### Search over biaxial strain in the (001) plane for a target density in BaPt2S3 (P4_12_12)

Calculations with PBE in Quantum ESPRESSO determine at which biaxial strain in the (001) plane the density of BaPt2S3 (P4_12_12) comes to 6.95 g/cm³ within 0.01 g/cm³. The available settings are limited to -1.6, -0.8, 0, +0.8 and +1.6 %.

At 0 %, the first calculation yields 7.08 g/cm³. We know that stretching a crystal usually lowers its density. As the present value is too high, the search continues with +0.8 % and obtains 7.02 g/cm³. A straight line through the last two runs reaches the target at about +1.73 %. The nearest available setting is +1.6 %, which gives 6.96 g/cm³. This satisfies the tolerance, and the search concludes.